Biaxial strain in the (110) plane required for a target density in SnTe (rock salt)

The aim is to find the biaxial strain in the (110) plane at which SnTe (rock salt) has a density of 6.811 g/cm³, to within 0.020 g/cm³. Calculations were performed with PBEsol using GPAW. Calculations are available only at the following settings: -2, -1, 0, +1 and +2 %.

At +2 %, the initial calculation yields 6.449 g/cm³. As stretching a crystal usually lowers its density, and the value obtained so far was too low, the search continued with +1 %. The result was 6.534 g/cm³. A straight line through the last two runs reaches the target at about -2.3 %. The nearest available setting is -2 %, which gives 6.799 g/cm³. This value lies within the tolerance of the target, and the search stops after three runs.